Biaxial strain in the (0001) plane as a control on the maximum zone-centre phonon frequency without LO shift of InAs (wurtzite)

The task was to find the biaxial strain in the (0001) plane that brought the maximum zone-centre phonon frequency without LO shift of InAs (wurtzite) to 221.29 cm⁻¹, within 0.90 cm⁻¹. Calculations were done with PET-OMAD-S in UPET 0.3.1. Runs were possible only at -4.5, -3, -1.5 and 0 %.

The search began at 0 %, with a result of 209.41 cm⁻¹. With the first run at one end of the range and its value too low, the remaining settings all lay on one side. We ran -1.5 % next and obtained 215.04 cm⁻¹. Following a straight line through the previous two runs to about -3.2 %, we ran at the nearest setting, -3 %, and obtained 221.65 cm⁻¹. It was within the tolerance, so the search stopped there.